Thickness of a film with (110) faces as a means of fixing the minimum direct gap of CuInS2 (I-42d)

The question is at which thickness of a film with (110) faces the minimum direct gap of CuInS2 (I-42d) comes to 1.358 eV to within 0.040 eV. It is answered by calculations with PBE in CP2K 2026.2. No setting other than 3.9, 5.9, 7.9 and 9.9 Å can be used in the runs.

An initial run at 5.9 Å returns 0.901 eV. Too low. To learn which direction raises it, the next run is at 9.9 Å, which gives 0.556 eV.

The step went the wrong way, so the next run is at 3.9 Å, on the other side. It gives 1.355 eV. With this result inside the tolerance, the search is concluded.

The table below records every run in the sequence in which it was made.

| thickness (Å) | minimum direct gap (eV) |
|---|---|
| 5.9 | 0.901 |
| 9.9 | 0.556 |
| 3.9 | 1.355 |